Which share of La replaced by Y brings the volume per atom of KLaTe2 (R-3m) to 35.8 Å³, give or take 0.2 Å³? The answer comes from PBEsol calculations in Quantum ESPRESSO. Results are available for 0, 33.3, 66.7 and 100 %, and nowhere in between.

A first calculation at 33.3 % yields 36.4 Å³.
Too high so far. A single point cannot tell which way the value moves, so another run is made at 66.7 %, giving 35.3 Å³.
Although the target of 35.8 Å³ lies between the results for 33.3 % and 66.7 %, no available setting reaches it within the tolerance. These two settings are neighbours. The closest result belongs to 66.7 %, at 35.3 Å³, and interpolating linearly gives about 52 % for the target.